Aim: find among 13 crystals of space group R3m that contain arsenic one whose density is 5.22 g/cm³, within 0.06 g/cm³. Candidates are run one by one with PET-OMat-S in UPET. Each candidate's mean atomic mass is already on hand and is given in the table below.

```
candidate    mean atomic mass (u)
AlIn3As3P                      78
Cu3AsSeS3                      55
Al6GaSb2As5                    61
Al3Ga2SbAs4                    64
Ga6InSb4As3                    89
NiAgAsBr                       80
In5As2P2N                      80
In5Sb3As2                     109
In7AsP6                        76
In4BAs2P3                      71
GaIn3SbAs3                     95
GaIn7Sb7As                    113
Al7As5P2                       45
```

The choice is steered by earlier results for crystals of space group R3m that contain arsenic, in which mean atomic mass and density mostly rise together, a higher mean atomic mass going with a higher density.

We begin with GaIn7Sb7As. Its density is calculated as 5.36 g/cm³. Above target, hence a candidate with a lower mean atomic mass: In5Sb3As2, with 109 u, giving 5.36 g/cm³. Since that is too high, GaIn3SbAs3 is run next for its lower mean atomic mass (95 u). It gives 5.31 g/cm³. Linear estimate from the last two results: a mean atomic mass of about 70 u. The closest remaining candidate is In4BAs2P3, at 71 u, which gives 4.79 g/cm³. By a linear estimate the target sits at a mean atomic mass of about 91 u, so the next candidate is Ga6InSb4As3, with 89 u, the nearest of those left. Result: 5.23 g/cm³. This crystal meets the target of 5.22 g/cm³, so no further candidates need checking.